The question here is which of 16 films that contain nitrogen has a minimum direct gap of 1.595 eV, within 0.080 eV. The minimum direct gap is calculated for one candidate at a time with PBEsol in VASP.

As a starting point, the workflow draws on earlier calculations of the mean nearest-neighbour distance, listed here for every candidate.

```
candidate,crystal structure,film,mean nearest-neighbour distance (Å)
YAl2InN4(010),–,"12 Å, Y at the surface",1.962
GaN(110),zinc blende,11.1 Å,1.911
Ga2PN(100),Pmn2_1,3.5 Å,1.946
InAlN2(010),Cm,6.6 Å,1.905
LiZnN(110),half-Heusler,5.2 Å,2.034
NaNO2(100),Imm2,5.3 Å,1.552
NaSnN(11-20),P6_3mc,6.6 Å,2.151
AlBAsN(11-20),R3m,6.5 Å,1.718
AlGa2P2N(11-20),P3m1,5.5 Å,2.122
B4PN3(010),Cm,3.9 Å,1.501
LiMgN(101),P4_2/mmc,5.8 Å,2.083
GaAlN2(010),Cm,4.7 Å,1.842
Sc4AlInN6(010),C2/m,14.1 Å,2.109
NbNO(010),P2_1/c,7.5 Å,1.950
KSeCN(010),Pbcm,6.7 Å,1.728
ZnSiN2(11-20),P3m1,4.6 Å,1.753
```

For films that contain nitrogen, a larger mean nearest-neighbour distance has mostly been found together with a smaller minimum direct gap in earlier results. The search uses this to decide which candidate to calculate next.

The search starts with Sc4AlInN6(010), and the calculation gives 0.507 eV. This is too low, so the next candidate should have a smaller mean nearest-neighbour distance. The choice is GaAlN2(010), whose mean nearest-neighbour distance is 1.842 Å, and it gives 1.649 eV. Since the result lies within the tolerance around the target of 1.595 eV, this crystal is the one sought, and the search is complete.